Searching crystals that contain platinum for a given Fermi velocity

This section looks for one among 12 crystals that contain platinum with a Fermi velocity of 4.9 ×10⁵ m/s, within 0.2 ×10⁵ m/s. Candidates are calculated one at a time with LDA in VASP 6.6.1.

For each candidate, the volume per atom is already known from earlier calculations. The following table gives these values.

| candidate | structure | volume per atom (Å³) |
|---|---|---|
| AlPt3 | Cu3Au type | 14.35 |
| Ni3Pt | Cu3Au type | 11.34 |
| ScPt3 | Cu3Au type | 15.19 |
| PtW2 | fluorite | 17.83 |
| Pt2WMo | P4/mmm | 14.80 |
| CuPt3 | I4/mmm | 13.99 |
| AgPt | NiAs type | 15.30 |
| FePt | P4/mmm | 13.06 |
| NiPt | CsCl type | 12.49 |
| NiPtTe2 | R3m | 20.39 |
| Au2PtIr | P-6m2 | 15.57 |
| TaMnAlPt | F-43m | 14.06 |

Earlier work on crystals that contain platinum gives a rule. A larger volume per atom mostly means a higher Fermi velocity. The search follows this rule.

ScPt3 is the first candidate. Its Fermi velocity is 4.0 ×10⁵ m/s. This falls short of the target. The next crystal, Au2PtIr, has a larger volume per atom of 15.57 Å³. Its result is 3.1 ×10⁵ m/s. For Au2PtIr, the value moved away from the target, against the rule. The volume per atom alone does not decide the result. The search continues. PtW2 follows, as its volume per atom of 17.83 Å³ is larger and the last result was too low. The result is 4.8 ×10⁵ m/s. That matches the target. No further crystal needs to be checked.